### Determination of the biaxial strain in the (0001) plane that sets the lattice thermal conductivity at 300 K of AlBPN (P3m1)

Calculations with PBEsol in VASP determine which biaxial strain in the (0001) plane brings the lattice thermal conductivity at 300 K of AlBPN (P3m1) to 178 W/(m K), within 3 W/(m K). Only the settings 0, +0.8, +1.6 and +2.4 % are accessible to the calculations.

Run 1 is made at 0 %. Result: 197 W/(m K).

The first run used the outermost setting and gave a value that is too high. Only settings on one side remain, so the next run uses +1.6 %. It gives 160 W/(m K).

Fitting a straight line to the last two results puts the target near +0.82 %. The run is made at +0.8 %, the nearest available setting, and gives 179 W/(m K).

With this result inside the tolerance of the target, the search is complete.